We want the biaxial strain in the (001) plane at which Ba3Ti2SnO9 (Cmmm) has a strain normal to the plane of 0.74 %, give or take 0.10 %. The runs below use MACE-MPA-0 in MACE. You can't pick an arbitrary value here. Runs are possible only at -2, -1, +1 and +2 %.

A first calculation at -2 % comes out at 1.58 %. At this point the result is too high. The physics helps here: a crystal that is stretched in a plane usually gets thinner across it. So -1 % is the sensible next step, and it returns 0.77 %. That is within the tolerance, so the search stops here.